Take 14 point defects in crystals that contain niobium. We're looking for a substitution energy of 3.481 eV, to within 0.100 eV. We compute one candidate at a time, with PBE+D3(BJ) in VASP 6.6.1.

First, the change in volume per atom of each candidate. These come from earlier calculations.

| candidate | crystal structure | defect | change in volume (%) |
|---|---|---|---|
| NbWS4 | P-6m2 | V-doped, cell of 24 atoms | −1.4 |
| NbSbS4 | P-6m2 | Sn-doped, cell of 24 atoms | 3.3 |
| Nb4TeSe7 | P3m1 | Ta-doped, cell of 36 atoms | 0.1 |
| NbW2MoSe8 | Pmm2 | Sb-doped, cell of 24 atoms | 4.5 |
| NbMo3Se4S4 | P3m1 | I-doped, cell of 36 atoms | 0.4 |
| NbTeSe | P-6m2 | Bi-doped, cell of 36 atoms | 0.5 |
| NbSnS4 | P-3m1 | Te-doped, cell of 24 atoms | 2.8 |
| NbMoSe2S2 | P-6m2 | In-doped, cell of 24 atoms | 2.6 |
| NbWSe4 | P-6m2 | V-doped, cell of 24 atoms | −0.5 |
| Nb2W2Se7S | Pm | As-doped, cell of 24 atoms | −0.7 |
| Nb2Mo2Se7S | P3m1 | Te-doped, cell of 36 atoms | 0.9 |
| ZrNbTeS3 | P3m1 | Sc-doped, cell of 24 atoms | 0.1 |
| NbMoS4 | P-6m2 | Sc-doped, cell of 24 atoms | 1.7 |
| NbWTeS3 | P3m1 | Sb-doped, cell of 24 atoms | 2.9 |

For point defects in crystals that contain niobium, a larger change in volume per atom mostly goes with a higher substitution energy. That is what earlier results show. So it guides our choice.

We start with As-doped Nb2W2Se7S. Its substitution energy comes out at 1.614 eV.

That's below the target. We go for a larger change in volume per atom: Te-doped Nb2Mo2Se7S, with 0.9 %. Result: 0.588 eV.

The result for Te-doped Nb2Mo2Se7S moved away from the target. That goes against the rule of thumb. So the change in volume per atom isn't all that counts. We keep going. Since the value is too low, we move to Sn-doped NbSbS4, which has a larger change in volume per atom (3.3 %). The result is 3.446 eV.

So this is the crystal we were looking for.